We determine, with r2SCAN calculations in the unnamed plane-wave code, the thickness of a film with (100) faces that brings the mean nearest-neighbour distance of WGe2 (I4/mmm) to 2.627 Å within 0.006 Å. The available settings are limited to 5, 8.3, 11.6 and 14.9 Å.

A first calculation at 5 Å gives 2.539 Å.

Settings on only one side remain after the first run, at an extreme setting, returned a value that is too low. Running 11.6 Å next gives 2.644 Å.

The target lies between the results at 5 Å and 11.6 Å, so the next run is at 8.3 Å, between the two. It gives 2.629 Å.

The result lies within the tolerance, so the search stops here.